### Choosing share of Sr replaced by Ca to set the Debye temperature of Sr (fcc)

Question: what share of Sr replaced by Ca gives Sr (fcc) a Debye temperature of 176.5 K, within 2.0 K? The runs below use MACE-MPA-0 as implemented in MACE 0.3.16. Runs are available at 12.5, 62.5, 75 and 100 % and at no other settings.

The first run, at 100 %, gives 195.1 K.

My first run used the setting at one end of the range, and its result came out too high. That leaves only settings on one side, so I ran 75 % next, which gives 176.0 K.

The value is close enough to 176.5 K, so I end the search after two runs.